## Finding a crystal with a chosen transverse speed of sound among crystals of space group Cm

Which of 12 crystals of space group Cm has a transverse speed of sound of 1.78 km/s, to within 0.10 km/s? We calculate the transverse speed of sound for one candidate at a time, using PET-OMat-S in UPET.

Earlier calculations give the mean nearest-neighbour distance of each candidate, as listed in the table below.

| candidate | mean nearest-neighbour distance (Å) |
|---|---|
| Hf6CoNi3Si6 | 2.451 |
| TaVAl2O8 | 1.825 |
| Mg2ZnHg2Te5 | 2.775 |
| AlGaInP3 | 2.409 |
| TaSi4C5 | 1.921 |
| Si8Ge3C5 | 1.997 |
| Si7Ge3SnC | 2.260 |
| Zn4Be2Se3S3 | 2.265 |
| V2CrRh5 | 2.612 |
| CaCu2SnSe3S | 2.445 |
| Cd12TeSe9S2 | 2.655 |
| Zn2Cd6Se5S3 | 2.540 |

For crystals of space group Cm, earlier results indicate that mean nearest-neighbour distance and transverse speed of sound mostly run against each other. A larger mean nearest-neighbour distance tends to mean a smaller value of transverse speed of sound, and we let this steer the search.

We start with Mg2ZnHg2Te5, for which the calculation gives 1.58 km/s.

The value lies below the target, so the next candidate should have a smaller mean nearest-neighbour distance. We take V2CrRh5, with 2.612 Å, and obtain 3.15 km/s.

If the last two results are joined by a straight line, the target falls at a mean nearest-neighbour distance of about 2.754 Å. The remaining candidate closest to this is Cd12TeSe9S2, with 2.655 Å, and we find 1.72 km/s.

This crystal is therefore the one we were looking for.